The aim was to find the biaxial strain in its plane for which the film height of Ge4Te3S (single layer) equals 2.993 Å within 0.005 Å. All runs used PBE in GPAW 26.7.0. Calculations are available only at the following settings: 0, +0.8, +1.6 and +2.4 %.

At +0.8 %, the calculation gives 3.051 Å. The result is too high. Because one run does not reveal the trend, a further calculation at +1.6 % was carried out, giving 3.022 Å. A linear estimate from the last two results places the target near +2.40 %. At the closest available setting, +2.4 %, we obtain 2.993 Å. With the target of 2.993 Å reproduced within the tolerance, the search is complete.

The table below summarizes all runs described above, in chronological order.

```
strain (%),height (Å)
0.8,3.051
1.6,3.022
2.4,2.993
```